The search covers 11 crystals that contain zirconium for a density of states near the Fermi level of 0.257 states/eV per atom, within 0.020 states/eV per atom. Each candidate is run separately with PW91 in FLEUR. Structures come from an earlier relaxation with PBE. The table gives the known mean atomic mass for every candidate.

```
candidate	structure	mean atomic mass (u)
ZrSiH3	Cmcm	24.5
Zr4HgGeC2	P-6m2	82.8
Sr2ZrNbO6	P4/mmm	45.5
ZrCoP	P-62m	60.4
ZrTaSiC	R3m	78.1
Zr2HfTiN4	Pmm2	58.1
ZrZnP	P-62m	62.5
ZrHf2Nb2N5	R-3m	70.4
ZrHfCN	P3m1	73.9
Cs2BaZrS4	P-3m1	77.8
ZrHfN2	P4/nmm	74.4
```

Among crystals that contain zirconium, those whose mean atomic mass is higher have mostly shown a higher density of states near the Fermi level in earlier results. The search uses this as a guide.

First candidate: ZrCoP, with a density of states near the Fermi level of 0.628 states/eV per atom.

The result is too high. Next comes ZrSiH3, whose mean atomic mass is lower (24.5 u). It gives 0.165 states/eV per atom.

The result is too low. Next comes Sr2ZrNbO6, whose mean atomic mass is higher (45.5 u). It gives 0.228 states/eV per atom.

The linear estimate from the last two results is a mean atomic mass of about 55.2 u. The closest remaining candidate is Zr2HfTiN4, at 58.1 u: 0.374 states/eV per atom.

Search closed without a match. The results so far and the search rule place the wanted crystal at a mean atomic mass between 45.5 u and 58.1 u, but none of the untried candidates falls in that range. The closest result was that of Sr2ZrNbO6, at 0.228 states/eV per atom.